In this exercise, we search 12 crystals of three elements for one with a maximum zone-centre phonon frequency without LO shift of 469.26 cm⁻¹, to within 30.00 cm⁻¹. Each candidate is calculated separately with MACE-MPA-0 in MACE 0.3.16.

We start from the mean nearest-neighbour distance of each candidate, which earlier calculations provide. The values are collected below.

```
candidate,structure,mean nearest-neighbour distance (Å)
MgNb2O6,P4_2/mnm,2.0160
Zr3HfO8,C222,2.0922
CoCuPt2,Pmmm,2.6591
Ga3AlN4,P3m1,1.9404
Ni3PdGe4,P2_1/m,2.3955
BeCuO2,I-42d,1.7366
HfWO5,C2,1.9220
ScMnO3,R-3c,2.0144
Hf3V3C4,P3m1,2.1361
Y2Si2O7,C2/m,1.7580
Mg4CuO5,I4/m,2.1111
Ta2WN3,P3,2.0497
```

Earlier results tell us something useful here: among crystals of three elements, the maximum zone-centre phonon frequency without LO shift is mostly lower when the mean nearest-neighbour distance is larger. The choice of candidates follows this trend.

Starting with MgNb2O6, we get a maximum zone-centre phonon frequency without LO shift of 838.56 cm⁻¹. The value is too high, so we choose Ni3PdGe4, which has a larger mean nearest-neighbour distance of 2.3955 Å. The calculation gives 253.99 cm⁻¹. Too low. Next is Mg4CuO5, whose mean nearest-neighbour distance is smaller, at 2.1111 Å. Its result is 475.25 cm⁻¹. That is close enough to the target of 469.26 cm⁻¹, so the search ends with this crystal after three runs.